The aim here is to find the biaxial strain in the (110) plane at which ZnCu2GeSe4 (I-42m) attains a mean nearest-neighbour distance of 2.4072 Å, to within 0.0008 Å. The answer comes from calculations with PBE0-1/3, run in the unnamed plane-wave code. Within this study, a crystal can be computed at 0, +0.75, +1.5 and +2.25 % only.

Starting at 0 % gives a value of 2.4016 Å. It is well established that stretching a crystal usually moves its atoms apart. As the current result was too low, the setting +1.5 % was the sensible next choice, and it returned 2.4123 Å.

A linear estimate from the two most recent results points to roughly +0.79 %. The closest setting that can be used is +0.75 %, and it yields 2.4069 Å. With 2.4069 Å at +0.75 %, the target of 2.4072 Å is reached, and three runs have been made in total.